The mean nearest-neighbour distance of MgO (rock salt) as the share of Mg replaced by Zn is varied

In this exercise we ask at which share of Mg replaced by Zn the mean nearest-neighbour distance of MgO (rock salt) reaches 2.1021 Å, within 0.0010 Å. We answer the question with SCAN calculations in GPAW 26.7.0. Keep in mind that runs are available only at 0, 25, 50, 75 and 100 %, so the answer has to be one of these values.

A first run at 50 % gives a value of 2.1151 Å. This is too high, and from a single run we cannot tell which way to go, so we make a second run at 100 %. It gives 2.1302 Å. Fitting a straight line through the last two runs, we expect the target at about 7 %, so the next run is at 0 %, the nearest possible setting. It gives 2.1018 Å. Since the value now falls within the tolerance, no further runs are needed, and the search finishes after three runs.